Goal: a mean nearest-neighbour distance of 2.6188 Å (within 0.0010 Å) for GeSn3Se7S (single layer), to be reached by adjusting the biaxial strain in its plane. All runs used PBEsol in GPAW 26.7.0. Settings available for the runs: -1, 0, +1 and +2 %. Nothing in between could be run.

A first calculation at 0 % gave 2.6088 Å.

Result too low. Because stretching a crystal usually moves its atoms apart, the search moved to +1 %, which returned 2.6187 Å.

The search ended here, since the result was inside the tolerance. Total: two runs.